Using PBEsol in GPAW, we will search for the biaxial strain in the (001) plane at which the mean nearest-neighbour distance of NiSi3P4 (I-42m) comes to 2.1934 Å, allowing a deviation of 0.0010 Å. For this question, the allowed settings are -1, 0, +1 and +2 %. A run at any other setting is not possible.

The first calculation, at -1 %, gives 2.1862 Å.

So far the value is too low. Since stretching a crystal usually moves its atoms apart, the next setting should lie on the side this points to, so we try +1 %. It gives 2.2004 Å.

From the last two runs, a linear estimate puts the target at roughly 0.0 %. We take 0 %, the nearest available setting, and obtain 2.1932 Å.

Since this lies within the tolerance, no further runs are needed.